The question here is at which biaxial strain in the (001) plane the minimum direct gap of NaReO4 (I4_1/a) reaches 3.558 eV, within 0.008 eV. We'll answer it with WC calculations in SIESTA. Keep in mind that the choices are 0, +1.2, +2.4 and +3.6 %. We can't do a run at any other setting.

We start at 0 % and get 3.514 eV.

Too low on the first try, and that was at the end of the range, so there is nothing further in that direction. We go to +2.4 %, which comes out at 3.614 eV.

From a straight line through the last two runs, the target should be around +1.1 %. We run at +1.2 %, the nearest available setting, and get 3.561 eV.

So we're within the tolerance, and that ends the search.